Selecting from crystals that contain calcium by density of states near the Fermi level

The task is to find, among 12 crystals that contain calcium, one whose density of states near the Fermi level equals 0.183 states/eV per atom within 0.020 states/eV per atom. Calculations with LAK in VASP 6.6.1 are done one candidate at a time. Each structure had first been relaxed with a different method, PBE. Below, the candidates appear with their known mean atomic mass.

```
candidate,mean atomic mass (u)
Ca2ZnPt (Amm2),85.2
SrCaCu2O4 (P4/mmm),39.8
Ca2CdGe (Fmmm),66.3
CaFeCO2 (P4/mmm),28.0
Ca2Ga3Ag3 (Pm),76.6
CaZn5 (P6/mmm),61.2
SrCaCu2Se4 (P4/mmm),71.3
CaMn5Ir2 (Amm2),87.4
CaPt5 (P6/mmm),169.2
Ca2TiTaO6 (P4/mmm),40.5
Ca2FeSbO6 (P4/mmm),35.4
Ca2TiNbO6 (P4/mmm),31.7
```

Earlier results for crystals that contain calcium show a pattern. Those with a higher mean atomic mass mostly have a higher density of states near the Fermi level. This guides the choice of candidates.

The starting candidate is Ca2Ga3Ag3. The value obtained is 0.421 states/eV per atom.

This is too high. The next candidate should have a lower mean atomic mass. We take CaFeCO2, with a mean atomic mass of 28.0 u. It gives 0.187 states/eV per atom.

For CaFeCO2, the result of 0.187 states/eV per atom is acceptable. The search is complete.